Target strain normal to the plane of Si5GeN8 (Pm) and the corresponding biaxial strain in the (001) plane

At what biaxial strain in the (001) plane does Si5GeN8 (Pm) have a strain normal to the plane of -0.816 %, within 0.100 %? This is determined by calculation, using r2SCAN in VASP 6.6.1. Only the settings -2, -1, +1 and +2 % are available for calculation.

The initial run was made at -2 % and gave 1.399 %. With the current result too high, the search moves to +1 %, because a crystal that is stretched in a plane usually gets thinner across it. The new value is -0.748 %. That is close enough to the target, and the search stops at this point.